Target: an ionisation energy of 3.07 eV, within 0.20 eV. Candidates: 11 films with (111) faces. Method: HSE06@PBE in GPAW, one candidate per run. The geometries had been relaxed with r2SCAN before the present calculations. Earlier calculations give the band gap of each candidate:

| candidate | crystal structure | film | band gap (eV) |
|---|---|---|---|
| BaCl2(111) | fluorite | 4.2 Å | 6.353 |
| Rb2TeCl6(111) | Fm-3m | 6.1 Å | 3.518 |
| K2PtBr6(111) | Fm-3m | 18.3 Å | 2.229 |
| Ca2Si(111) | antifluorite | 8.3 Å | 1.366 |
| SrF2(111) | fluorite | 13.2 Å | 8.435 |
| Cs2PtI6(111) | Fm-3m | 6.5 Å | 1.809 |
| Rb2SnBr6(111) | Fm-3m | 6.1 Å | 2.841 |
| Cs2ZrI6(111) | Fm-3m | 20.0 Å | 3.095 |
| CaCl2(111) | fluorite | 3.8 Å | 6.322 |
| Rb2S(111) | antifluorite | 18.1 Å | 2.677 |
| Cs2SeBr6(111) | Fm-3m | 6.2 Å | 2.998 |

For films with (111) faces, earlier results link a larger band gap to a higher ionisation energy in most cases. Candidates are chosen with this in mind.

The search starts with BaCl2(111), which gives 8.02 eV. The result exceeds the target. Next comes Ca2Si(111), whose band gap is smaller at 1.366 eV. Result: 3.08 eV. The search ends with this crystal.